Selecting a crystal with a target shear modulus from crystals of space group Pm that contain phosphorus

The question addressed here is which of 13 crystals of space group Pm that contain phosphorus has a shear modulus of 28.6 GPa, within 2.0 GPa. The shear modulus is calculated with PET-MAD-S 1.6 in UPET for one candidate at a time. As a starting point, the table below collects the mean nearest-neighbour distance of each candidate, as obtained in earlier calculations.

| candidate | mean nearest-neighbour distance (Å) |
|---|---|
| NaLaZn2Cd2P4 | 2.6031 |
| NaLaZn3CdP4 | 2.5421 |
| Al2GaIn2B3P8 | 2.1752 |
| GaIn5Sb3As2P | 2.6266 |
| Zr4GeP7 | 2.6092 |
| GaIn5Sb3AsP2 | 2.6142 |
| Al3GaSb2AsP | 2.4765 |
| Al2Ga2PN3 | 1.9825 |
| AlGaInAs2P | 2.4390 |
| Ga6Sb3AsP2 | 2.4720 |
| AlIn5As5P | 2.5641 |
| Al6As5P | 2.4314 |
| Ca12AsP3N4 | 2.5080 |

Among crystals of space group Pm that contain phosphorus, a larger mean nearest-neighbour distance has mostly gone together with a lower shear modulus in earlier results, which provides a guide for the search. Starting with Al6As5P, the calculation gives a shear modulus of 40.9 GPa. The result is too high, so a candidate with a larger mean nearest-neighbour distance is needed, and NaLaZn3CdP4, at 2.5421 Å, gives 36.2 GPa. Since this is too high, a crystal with a larger mean nearest-neighbour distance is taken next: GaIn5Sb3AsP2, with a mean nearest-neighbour distance of 2.6142 Å, which gives 24.8 GPa. A linear estimate based on the last two results suggests a mean nearest-neighbour distance of about 2.5902 Å. Of the remaining crystals, NaLaZn2Cd2P4 (2.6031 Å) lies nearest to this, and its result is 28.3 GPa. NaLaZn2Cd2P4 meets the target with 28.3 GPa, and the search ends after four runs.